The aim is to find, among 9 crystals of space group Pm, a crystal whose formation energy is -0.1342 eV/atom within 0.0200 eV/atom. We calculate one candidate after another, using PBEsol in VASP. Earlier calculations provide the volume per atom of every candidate. We collect them in the following table.

```
candidate    volume per atom (Å³)
Mg2Hg2Te3Se                  32.4
Ni7PtSi6Ge2                  12.6
Cu5Au3Sn8                    19.9
Al4NiPtIr2                   13.6
Ti4IrW3Si8                   14.1
Ag2H2SeO                     14.6
Ni3Pt3Si5Ge                  13.2
YSc6Ga3N10                   11.1
Ti3NbSi3Ge                   14.8
```

To choose the next candidate, we rely on a trend seen in earlier results for crystals of space group Pm: a larger volume per atom mostly comes with a higher formation energy.

Our first choice is Ti4IrW3Si8. Its formation energy is -0.4582 eV/atom.

Since this falls short, the next candidate should have a larger volume per atom. We take Ti3NbSi3Ge, with 14.8 Å³, and get -0.5385 eV/atom.

With Ti3NbSi3Ge, the result went away from the target, contrary to the rule of thumb. Clearly the volume per atom is not the whole story, but we continue. To bring the result up, we choose Cu5Au3Sn8, whose volume per atom is larger at 19.9 Å³. The calculation gives -0.1279 eV/atom.

The result for Cu5Au3Sn8, -0.1279 eV/atom, is close enough to -0.1342 eV/atom. It took three runs.